For ZrSi (Pnma), we look for the biaxial strain in the (001) plane at which the density comes to 5.671 g/cm³, within 0.010 g/cm³. Each run is a calculation with PET-MAD-S 1.6 in UPET 0.3.1. Calculations are available only at the following settings: -2.4, -1.6, -0.8 and 0 %.

The search begins at 0 %, where the result is 5.596 g/cm³. The value so far is too low. Since stretching a crystal usually lowers its density, the next setting should lie on the side this indicates, so we try -0.8 %. It gives 5.666 g/cm³. With this, the target of 5.671 g/cm³ is met within the tolerance, and the search is complete.